### Reaching a set density in ZrHfVTe6 (P3m1) by varying the strain along [1-100] under uniaxial stress

Which strain along [1-100] under uniaxial stress puts the density of ZrHfVTe6 (P3m1) at 7.37 g/cm³, within 0.01 g/cm³? Calculations with PBE+D3(BJ) in GPAW 26.7.0 settle it. Runs are only available at 0, +1.5, +3 and +4.5 %.

The first run, at 0 %, gives 7.53 g/cm³. The value is too high, and since stretching a crystal usually lowers its density, the next run uses +1.5 %. It gives 7.47 g/cm³.

A linear estimate from the last two runs points to about +4.0 %, so I ran the nearest setting, +4.5 %: 7.35 g/cm³. The target lies between the results at +1.5 % and +4.5 %, so next is +3 %: 7.41 g/cm³. So the search ends without a match. Between neighbouring settings +3 % and +4.5 % the result passes 7.37 g/cm³, but neither is close enough. Best is +4.5 %, giving 7.35 g/cm³. Interpolating linearly, 7.37 g/cm³ would be reached at about +4.0 %.

The table lists every run from above in the order it was made.

| strain (%) | density (g/cm³) |
|---|---|
| 0 | 7.53 |
| 1.5 | 7.47 |
| 4.5 | 7.35 |
| 3 | 7.41 |